# Determination of the share of P replaced by As that gives GaP (zinc blende) a specified mean nearest-neighbour distance

The search concerns GaP (zinc blende) and asks which share of P replaced by As brings its mean nearest-neighbour distance to 2.45 Å, within 0.01 Å. The answer is obtained from PET-OMAD-S calculations in UPET 0.3.1. Calculations are available only at 0, 25, 50, 75 and 100 %.

At 50 %, the starting point, the calculation gives 2.39 Å.

This is below the target. As a single run does not show which direction to take, a second run is made at 100 %. It gives 2.45 Å. The value is thus close enough to the target of 2.45 Å, and the search concludes.